I search 9 films with (100) faces that contain sulfur for an ionisation energy of 6.26 eV ± 0.08 eV, calculating one candidate after another with HSE06 in VASP. The geometries come from an earlier relaxation with r2SCAN.

Earlier calculations supply the following band gaps for the candidates.

| candidate | crystal structure | film | band gap (eV) |
|---|---|---|---|
| SnPbTeS(100) | Pmmn | 8.7 Å | 0.98 |
| TlS(100) | I4/mcm | 7.7 Å | 2.13 |
| Cd3SeS2(100) | Imm2 | 8.4 Å | 2.55 |
| ThSO(100) | P4/nmm | 7.9 Å | 3.22 |
| Zn5TeS4(100) | I-4m2 | 7.8 Å | 2.41 |
| GaInS3(100) | C2/m | 8.0 Å | 2.62 |
| MgNb2S4(100) | Pnnm | 5.7 Å | 0.79 |
| CdHg4S5(100) | Imm2 | 4.2 Å | 2.24 |
| InCd2CuS4(100) | I-42m | 5.6 Å | 2.11 |

Guide for the choice: in earlier results for films with (100) faces that contain sulfur, crystals with a larger band gap have mostly had a higher ionisation energy. My first run is for InCd2CuS4(100). The ionisation energy is 5.62 eV. Since the value falls short, I move to a larger band gap and choose GaInS3(100) (2.62 eV). The result is 7.51 eV. Drawing a straight line through the last two points, I expect the target at a band gap of roughly 2.28 eV. I pick CdHg4S5(100) (2.24 eV) and get 6.18 eV. CdHg4S5(100) meets the target with 6.18 eV, after three runs.